At which pressure does the lattice parameter a of Cu2AsCl (P3m1) come to 3.33 Å, within 0.01 Å? This is answered with calculations using r2SCAN in VASP. At settings other than 0, 1.5, 3 and 4.5 GPa, no runs could be done.

Starting at 0 GPa gives a value of 3.39 Å. Up to this point the value was too high. It is known that pressure usually shortens the lattice parameters, so the search moved to 1.5 GPa and obtained 3.36 Å.

A straight line through the last two runs reaches the target at about 3.0 GPa. The nearest available setting is 3 GPa, which gives 3.33 Å. The result lies close enough to 3.33 Å to count as a match, and the search stopped here.